At which pressure does the density of TaN (P-6m2) reach 15.35 g/cm³, within 0.08 g/cm³? This section answers the question with r2SCAN calculations in the unnamed plane-wave code. Calculations are available only at -2, -1, 0, 1.8, 4.2, 9, 18, 30, 45 and 60 GPa.

Beginning at 0 GPa, the calculation returns 15.03 g/cm³. It is known that pressure raises the density. Given a result that is too low, the search continued with 9 GPa, which gave 15.39 g/cm³.

This lies within the tolerance, and the search ends after two runs. An interpolation between the calculated points puts exactly 15.35 g/cm³ at about 8.00 GPa.